Among 9 films that contain oxygen, we want one whose electron affinity comes to 3.7 eV, within 0.1 eV. The calculations use PBEsol in Quantum ESPRESSO, one candidate at a time.

Before we start, it helps to look at the band gap of each candidate. These values come from earlier calculations:

| candidate | crystal structure | film | band gap (eV) |
|---|---|---|---|
| YTaO4(010) | P2/c | 5.4 Å | 4.686 |
| Mg2P2O7(110) | C2/m | 10.0 Å | 4.969 |
| ScGaO3(001) | Pnma | 7.5 Å | 2.907 |
| Mg2ZnSnO4(110) | I4mm | 4.3 Å | 2.073 |
| Zn2GeO4(110) | I-42d | 5.0 Å | 2.465 |
| GaCuO2(11-20) | P6_3/mmc | 7.4 Å | 0.689 |
| ZrO2(001) | I4_1/amd | 5.3 Å | 3.565 |
| MgGeO3(001) | C2/c | 7.6 Å | 1.785 |
| ZnCdO2(11-20) | P3m1 | 6.8 Å | 0.908 |

Earlier results for films that contain oxygen show that those with a larger band gap mostly have a smaller electron affinity. We use this to guide our choice.

1. We start with ZrO2(001). Its electron affinity comes out as 2.4 eV.
2. To bring the value up, we go to a crystal with a smaller band gap: MgGeO3(001), at 1.785 eV. This gives 4.8 eV.
3. The linear estimate from the last two results is a band gap of about 2.601 eV. Among those left, Zn2GeO4(110) is nearest at 2.465 eV, and its result is 5.5 eV.
4. Here the rule of thumb fails, since Zn2GeO4(110) gives a value further from the target. The band gap is not all that matters, so we keep searching. Since the result is too high, the next candidate should have a larger band gap. We take ScGaO3(001) (2.907 eV) and get 3.7 eV.

This crystal matches the target of 3.7 eV, so we are done after four runs.